# Finding a crystal with a set ionisation energy among films with (101) faces

To find the crystal among 12 films with (101) faces whose ionisation energy is 6.40 eV, within 0.09 eV, the candidates were calculated one by one with VASP 6.6.1 at the r2SCAN level. The following table summarises the band gap of each candidate as known from earlier calculations.

```
candidate	crystal structure	film	band gap (eV)
Bi2TeO2(101)	I4/mmm	11.4 Å	0.9
TeO2(101)	P4_12_12	8.1 Å	2.8
NaMgSb(101)	P4/nmm	11.8 Å	0.9
BiVO4(101)	I4_1/a	14.0 Å	2.7
CaWO4(101)	I4_1/a	9.5 Å	4.7
Hf2N2O(101)	I4/mmm	7.4 Å	3.0
SiO2(101)	P4_12_12	4.1 Å	6.4
Na4SeS(101)	P4/mmm	7.7 Å	2.8
SiGe2(101)	I4_1/amd	11.6 Å, H-capped	1.2
Bi2SeO2(101)	I4/mmm	3.7 Å	1.9
RbInTe2(101)	I4/mcm	8.5 Å	1.7
LaClO(101)	P4/nmm	14.2 Å	4.5
```

The choice of candidates was guided by earlier results for films with (101) faces, which show that those with a larger band gap mostly have a higher ionisation energy as well. I started with TeO2(101), and its ionisation energy comes out as 6.29 eV. As this is too low, a crystal with a larger band gap was needed, so Hf2N2O(101) (band gap of 3.0 eV) came next and gave 5.21 eV. The value for Hf2N2O(101) moved away from the target instead of toward it, so the band gap is not the whole story, and further candidates were tried. Because the last result is too low, LaClO(101) was taken next, as its band gap of 4.5 eV is larger, and the calculation gives 6.40 eV. Since this result lies within the tolerance, this crystal is the one being looked for, and the search was complete after three runs.